Crystals that contain aluminium: search by shear modulus

Among 12 crystals that contain aluminium, we look for a shear modulus of 68.3 GPa, within 3.0 GPa. One candidate at a time, PET-MAD-S 1.6 calculations in UPET give the shear modulus. Previous calculations supply the volume per atom for all candidates. We list them here.

```
candidate,volume per atom (Å³)
LuTa2AlSe8 (Cm),26.368
Al4PN3 (P-43m),12.604
Al3GaSb4 (P-4m2),29.396
AlIn4Sb3N2 (R3m),25.214
Al2In4SbP5 (Cm),25.229
AlIn3B2P6 (Cm),19.640
Hf2AlCu (Heusler),17.596
Al7GaP8 (Pm),20.563
AlBAs2 (P-4m2),18.177
AlPt7 (Fm-3m),15.082
AlGaB2As4 (P-42m),18.047
Sr2VAlO6 (P4/mmm),11.006
```

For crystals that contain aluminium, earlier results link a larger volume per atom to a lower shear modulus in most cases, and we pick candidates accordingly. We start with LuTa2AlSe8, which gives 23.0 GPa. The result is too low. Next comes AlGaB2As4, whose volume per atom is smaller at 18.047 Å³, and it yields 66.5 GPa. So this crystal is the one we look for, found after two runs.